This part of the data set records a search for the share of Al replaced by In that brings the density of Al2NiCu (P4/mmm) to 8.94 g/cm³, to within 0.20 g/cm³, using calculations with PBE in SIESTA. Calculations in this data set can be run only at 0, 25, 50, 75 and 100 %, and no intermediate settings are available.

The search begins at 25 %, where the result is 6.72 g/cm³. Because the value falls short of the target and the right direction cannot be told from a single run, a second run is placed at 50 %, with the result 7.55 g/cm³.

From a straight line through the previous two points, the target should lie at about 92 %. The run at 100 %, the closest setting available, returns 8.94 g/cm³. This meets the target of 8.94 g/cm³ within the tolerance, and the search stopped after three runs in total.